# Which value of the biaxial strain in the (0001) plane brings LuScO3 (P3m1) to the wanted band gap

The question was what biaxial strain in the (0001) plane brings the band gap of LuScO3 (P3m1) to 3.604 eV, give or take 0.006 eV. I searched for the answer with PBEsol in VASP 6.6.1. Any run I do has to be at one of 0, +0.8, +1.6 and +2.4 %, as no other settings are possible.

I started at 0 % and got 3.672 eV. The value from my first run was too high, and that run had used the last setting available in that direction. That left one side only, so I tried +1.6 % and got 3.614 eV. The direction was right but the step too small, so the next run was at +2.4 %, which gave 3.585 eV. I ended without a setting that works. +1.6 % and +2.4 % are adjacent settings whose results bracket 3.604 eV, yet both miss the tolerance. +1.6 % comes closest at 3.614 eV, and interpolating linearly puts the target near +1.88 %.